There are 9 crystals of four elements to choose from, and the aim is a transverse speed of sound of 3.9 km/s, within 0.1 km/s. Each candidate's transverse speed of sound is computed separately at the PET-OMat-S level in UPET. The volume per atom of every candidate is already known from previous calculations. The values are as follows.

| candidate | volume per atom (Å³) |
|---|---|
| MgCr4CoO8 (F-43m) | 10.911 |
| HfTa2WSi4 (Pm) | 15.526 |
| Al4Ga2Sb3As3 (Pm) | 26.826 |
| Y3Sc3InN7 (R3m) | 13.093 |
| Zr2TiTaN4 (P4/mmm) | 11.211 |
| MgZn3CdSe5 (Imm2) | 25.466 |
| Ti2Mo2CN (I-4m2) | 12.761 |
| Ta7NbC2N2 (Pm) | 13.783 |
| HfTa2NbC4 (C2/m) | 11.566 |

Earlier results for crystals of four elements show that those with a larger volume per atom mostly have a lower transverse speed of sound, and this guides the choice of candidate.

The first candidate is Ti2Mo2CN, whose transverse speed of sound comes out at 3.5 km/s.

The value lies below the target, and MgCr4CoO8, whose volume per atom of 10.911 Å³ is smaller, is tried next. The result is 4.2 km/s.

On a linear estimate from the last two results, the target corresponds to a volume per atom of roughly 11.704 Å³. The closest remaining candidate is HfTa2NbC4, at 11.566 Å³, which yields 3.9 km/s.

The target of 3.9 km/s is reached by HfTa2NbC4, at 3.9 km/s, after three runs in all.